### Tuning the lattice parameter c of WC (WC type) by pressure

Target: a lattice parameter c of 2.819 Å for WC (WC type), with a tolerance of 0.001 Å. The setting to vary is the pressure, and the calculations use PBEsol in GPAW 26.7.0. The settings available for the runs are 0, 2.5, 5 and 7.5 GPa, and no others.

The first run, at 2.5 GPa, gives 2.823 Å.

The value so far is too high. Since pressure usually shortens the lattice parameters, we move to 7.5 GPa, which gives 2.814 Å.

A linear estimate based on the last two runs gives 4.7 GPa. Next is 5 GPa, the closest available setting, with a result of 2.819 Å.

That result is close enough to the target of 2.819 Å, and we stop after three runs.